I search 9 crystals that contain hafnium for a maximum zone-centre phonon frequency without LO shift of 300.91 cm⁻¹, within 20.00 cm⁻¹. Each candidate gets its own SevenNet-l3i5 calculation in SevenNet. We already have the mean nearest-neighbour distance for every candidate from earlier calculations. They are:

| candidate | structure | mean nearest-neighbour distance (Å) |
|---|---|---|
| HfVNi2 | P4/mmm | 2.5876 |
| CaHfAl2O6 | I-42m | 1.9614 |
| Hf2Sn3O10 | R-3m | 2.1875 |
| Zr2HfTiSe8 | Amm2 | 2.5828 |
| CaSc2HfO6 | R32 | 2.0385 |
| HfTi2C3 | C2/m | 2.1950 |
| Hf2InAuO6 | P4/mmm | 2.2005 |
| Hf2TiVO8 | Pmm2 | 1.9808 |
| HfTa3NbC5 | I4mm | 2.2335 |

The choice follows a trend from earlier results for crystals that contain hafnium: a larger mean nearest-neighbour distance mostly comes with a lower maximum zone-centre phonon frequency without LO shift.

For HfTa3NbC5, the first candidate, the maximum zone-centre phonon frequency without LO shift comes out at 625.76 cm⁻¹. That is too high, so I take a crystal with a larger mean nearest-neighbour distance next: HfVNi2, whose mean nearest-neighbour distance is 2.5876 Å. It gives 312.50 cm⁻¹. This meets the target 300.91 cm⁻¹ within the tolerance, and the search ends with this crystal.